Which strain along [001] under uniaxial stress brings ZrCoBi (half-Heusler) to the target volume per atom?

Using r2SCAN in GPAW, we look for the strain along [001] under uniaxial stress at which ZrCoBi (half-Heusler) has a volume per atom of 19.53 Å³, give or take 0.01 Å³. The workflow supports runs at -1.5, -1, -0.5 and 0 % and at no other settings.

To begin with, we calculate at −0.5 % and get 19.65 Å³. With the value too high at this point, the physics helps: stretching a crystal usually gives it more volume. Following that, the next setting is −1.5 %, which gave 19.53 Å³. That falls within the tolerance, which finishes the search after two runs.